Finding the pressure at which InCuO2 (R-3m) reaches a target volume per atom

At which pressure does the volume per atom of InCuO2 (R-3m) reach 12.749 Å³, within 0.030 Å³? This question is answered by calculations with LDA in SIESTA. Calculations can be carried out only at the following settings: 0, 1.5, 3 and 6 GPa.

The first run, at 0 GPa, gives 13.284 Å³. The value obtained so far is too high. Since pressure lowers the volume per atom, the next run uses 3 GPa, which gives 13.004 Å³. The last two runs suggest, by a linear estimate, a setting of about 5.7 GPa. The closest one available is 6 GPa, and it yields 12.752 Å³. With this value the target of 12.749 Å³ is met within the tolerance, and the search is finished.